Finding a crystal with a target density of states near the Fermi level among crystals that contain oxygen

We search 9 crystals that contain oxygen for a density of states near the Fermi level of 0.377 states/eV per atom, allowing 0.009 states/eV per atom. The density of states near the Fermi level of each candidate is computed separately with revTPSS in VASP 6.6.1. Before these calculations, all structures were relaxed with a different method, LDA. The known mean atomic mass of all candidates is listed in the following table.

| candidate | mean atomic mass (u) |
|---|---|
| TiNbPb2O6 (P4/mmm) | 65.1 |
| GaAgSO (R3m) | 56.4 |
| SrNbSeO2 (P4/mmm) | 58.3 |
| GaAgSeO (R3m) | 68.1 |
| GaAgTeO (R3m) | 80.3 |
| CdCuSn2O4 (Pm) | 59.7 |
| IrWO4 (Cmmm) | 73.3 |
| WSiO4 (Cmmm) | 46.0 |
| CoHgPd2O4 (C2/m) | 67.0 |

Among crystals that contain oxygen, a higher mean atomic mass has mostly gone with a higher density of states near the Fermi level in earlier results, and the search uses this as a guide.

The calculation for CoHgPd2O4, the first candidate, yields a density of states near the Fermi level of 0.417 states/eV per atom. Since the value is above the target, we turn to CdCuSn2O4, with a lower mean atomic mass of 59.7 u. It returns 0.144 states/eV per atom. A straight line through the last two results puts the target at a mean atomic mass of about 65.9 u. Of the remaining candidates, TiNbPb2O6 comes nearest (65.1 u), and it gives 0.227 states/eV per atom. The search ends without a match. From the results so far and the rule that guided the search, the wanted crystal should have a mean atomic mass between 65.1 u and 67.0 u, but none of the untried candidates lies in that range. The closest result was that of CoHgPd2O4, at 0.417 states/eV per atom.